At which biaxial strain in the (001) plane does the mean nearest-neighbour distance of Ga3InSb2As2 (Cmm2) come to 2.6154 Å, within a tolerance of 0.0010 Å? Calculations with PBE, carried out in GPAW 26.7.0, are used to answer this. Runs were possible at -1, 0, +1 and +2 % only, and the discussion below is confined to these settings.

As a starting point, the calculation at 0 % gives 2.5962 Å. At +1 %, the calculation gives 2.6061 Å. This setting was selected because the preceding value was too low and because stretching a crystal usually moves its atoms apart. Drawing a straight line through the two most recent results, the target would be met at approximately +1.9 %. The calculation is therefore made at +2 %, the nearest available setting, and gives 2.6160 Å. This is sufficiently close to the target value of 2.6154 Å, and the search ends here.